The question was at which strain along [001] under uniaxial stress the volume per atom of CaSe2 (I4/mmm) reaches 25.901 Å³, to within 0.040 Å³. I've tried to answer it with PBE+D3(BJ) calculations in Quantum ESPRESSO. The set-up only allows runs at 0, +1, +2 and +3 %, so I can't check any intermediate values.

The first run, at +2 %, gave 25.641 Å³.

So far the value had come out too low. As stretching a crystal usually gives it more volume, the sensible next step was +3 %, and that run gave 25.899 Å³.

That falls within the tolerance, so no further runs were needed.